**Determination of the biaxial strain in the (100) plane at which SrCuO2 (P4/mmm) attains a specified density**

At what biaxial strain in the (100) plane does the density of SrCuO2 (P4/mmm) reach 6.35 g/cm³, within 0.01 g/cm³? Calculations with LDA in VASP 6.6.1 are used to answer this. The settings open to calculation are restricted to -3.6, -2.4, -1.2 and 0 %.

At -1.2 %, the starting point, the result is 6.15 g/cm³. The value so far is too low. Since stretching a crystal usually lowers its density, the next setting is -3.6 %, which gives 6.35 g/cm³. That result lies within the tolerance, and the search is complete.